**Thickness of a hydrogen-capped film with (100) faces as a control on the electron affinity of SiSn (Pmma)**

Using PBE in VASP, we look for the thickness of a hydrogen-capped film with (100) faces that brings the electron affinity of SiSn (Pmma) to 3.41 eV, allowing a tolerance of 0.02 eV. Calculations are available only at the following settings: 4.2, 6.3, 8.4 and 10.5 Å.

A first calculation at 10.5 Å gives a value of 3.68 eV. A value that is too high at the very end of the range leaves only one direction open. The search accordingly moves to 6.3 Å, where the result is 3.40 eV. With the result now inside the tolerance, the search ends. It required two runs in all.